### Looking among crystals that contain sulfur for one with a given band gap

The question is which of 10 crystals that contain sulfur has a band gap of 0.497 eV, within 0.050 eV. The band gap is calculated for one candidate at a time with optB88-vdW in SIESTA. These calculations start from structures that had already been relaxed with r2SCAN+rVV10.

The mean atomic mass, known beforehand for all candidates, is given in the table below.

| candidate | structure | mean atomic mass (u) |
|---|---|---|
| GeSb4Te6S | P-3m1 | 113 |
| GeSnSeS | Pc | 76 |
| In8WSe6S | P3m1 | 101 |
| GeSnS2 | P2_1/c | 64 |
| Ge4Sn4SeS7 | P1 | 67 |
| GeSnTeS | R3m | 88 |
| In4GeTe6S | P-3m1 | 111 |
| Ga4GeTe6S | P-3m1 | 96 |
| Mo2TeSe2S | P3m1 | 85 |
| Ge4Sn4Se7S | P1 | 84 |

Among crystals that contain sulfur, earlier results indicate that a higher mean atomic mass usually goes with a smaller band gap. That trend is used to guide the search. The search begins with In8WSe6S, for which the band gap is 0.000 eV. The value falls short, so the next choice is Ge4Sn4Se7S, whose mean atomic mass of 84 u is lower. Its result is 0.936 eV. The result is too high, so a crystal whose mean atomic mass is higher comes next. That is Ga4GeTe6S (96 u), which gives 0.000 eV. Drawing a straight line through the two most recent results suggests a mean atomic mass near 90 u, so the next candidate is GeSnTeS, with 88 u, which yields 0.484 eV. This is the crystal we were looking for, so the search stops here.